To establish the strain along [110] under uniaxial stress that gives LaIn3 (Cu3Au type) a phonon-limited resistivity at 300 K of 16.26 μΩ cm (tolerance 0.10 μΩ cm), a series of PBEsol calculations was performed with the unnamed code. Runs are available at 0, +1.5, +3 and +4.5 % and at no other settings.

An initial calculation at +4.5 % returned 17.16 μΩ cm. An extreme setting was used for the first run, and its value exceeded the target. The remaining candidates therefore all lay to one side of it. Moving to +1.5 % gave 16.49 μΩ cm. From a linear estimate through the last two runs, the target should be reached at roughly +0.5 %. At 0 %, the closest accessible setting, the value was 15.91 μΩ cm. No setting met the tolerance. The target of 16.26 μΩ cm lies between the results for 0 % and +1.5 %, which are neighbouring settings, but neither result is close enough. The nearer of the two is +1.5 %, with 16.49 μΩ cm, and linear interpolation between them places the target at about +0.9 %.